### A search among crystals of four elements for a crystal with a given maximum zone-centre phonon frequency without LO shift

Among 10 crystals of four elements, we seek one whose maximum zone-centre phonon frequency without LO shift equals 733.02 cm⁻¹ within 20.00 cm⁻¹. The maximum zone-centre phonon frequency without LO shift is computed with MACE-MPA-0+D3(BJ) in MACE, for a single candidate per run.

For each candidate, the mean nearest-neighbour distance is known from previous calculations, as listed here.

```json
[
  {"candidate": "ZrTiPb2O6 (Fm-3m)", "mean nearest-neighbour distance (Å)": 2.1601},
  {"candidate": "LaAlSi2O7 (C2)", "mean nearest-neighbour distance (Å)": 1.7159},
  {"candidate": "ZrSb2H2O6 (P-3m1)", "mean nearest-neighbour distance (Å)": 1.8417},
  {"candidate": "YSc2In2N5 (Immm)", "mean nearest-neighbour distance (Å)": 2.2709},
  {"candidate": "GaInAsP (Pmm2)", "mean nearest-neighbour distance (Å)": 2.4576},
  {"candidate": "Li2TaNbO6 (R-3)", "mean nearest-neighbour distance (Å)": 1.9838},
  {"candidate": "RbZr2InO6 (I-42m)", "mean nearest-neighbour distance (Å)": 2.2028},
  {"candidate": "KScSn2O6 (P4/mmm)", "mean nearest-neighbour distance (Å)": 2.1607},
  {"candidate": "Hf2TiPb3O9 (Pm)", "mean nearest-neighbour distance (Å)": 2.0713},
  {"candidate": "Hf2SiSnO8 (I-4m2)", "mean nearest-neighbour distance (Å)": 1.8472}
]
```

Earlier results for crystals of four elements show that those with a larger mean nearest-neighbour distance mostly have a lower maximum zone-centre phonon frequency without LO shift. This guides the choice of the next candidate.

We start with YSc2In2N5 and obtain a maximum zone-centre phonon frequency without LO shift of 582.05 cm⁻¹. That is too low, so a crystal with a smaller mean nearest-neighbour distance is next: RbZr2InO6, with a mean nearest-neighbour distance of 2.2028 Å. It gives 744.29 cm⁻¹. This value matches the target of 733.02 cm⁻¹, so the crystal is the one sought, and we stop here.